Which of the crystals that contain cobalt meets a target density of states near the Fermi level?

This study searches 12 crystals that contain cobalt for a density of states near the Fermi level of 0.504 states/eV per atom within 0.030 states/eV per atom. Each candidate is evaluated in turn with WC as implemented in SIESTA. The crystal structures had previously been relaxed with PBEsol.

Known values of the mean atomic mass for all candidates are summarised as follows.

| candidate | mean atomic mass (u) |
|---|---|
| Fe5Co4Ni (P4/mmm) | 57 |
| Co2Ni2PdPt3 (P4mm) | 116 |
| ZrCo2Si2 (I4/mmm) | 53 |
| La2VCoS6 (P4/mmm) | 58 |
| Co4SiGe (P-6m2) | 56 |
| Al6CoCu2Ag (P3m1) | 46 |
| Co3SiGe (Cmcm) | 56 |
| SrCo2P2 (I4/mmm) | 53 |
| BaCo2As2 (I4/mmm) | 81 |
| Fe2CoPt (Cmcm) | 91 |
| Co2ReSi (Heusler) | 83 |
| Fe2CoPt2 (I4mm) | 112 |

Previous results for crystals that contain cobalt reveal a positive correlation: those with a higher mean atomic mass mostly exhibit a higher density of states near the Fermi level. This informs the order of evaluation.

For the first candidate, Co2Ni2PdPt3, the calculated density of states near the Fermi level is 1.260 states/eV per atom. With the value too high, a lower mean atomic mass is sought, and Fe5Co4Ni (57 u) is selected. It returns 0.923 states/eV per atom. Since the result lies above the target, the next candidate should have a lower mean atomic mass. The choice is Al6CoCu2Ag (46 u), giving 0.200 states/eV per atom. The result is below the target, so Co4SiGe, with a higher mean atomic mass of 56 u, is calculated next and gives 0.983 states/eV per atom. The result is above the target, so ZrCo2Si2, with a lower mean atomic mass of 53 u, is calculated next and gives 0.514 states/eV per atom. This crystal therefore meets the criterion of 0.504 states/eV per atom, and the search concludes after five runs.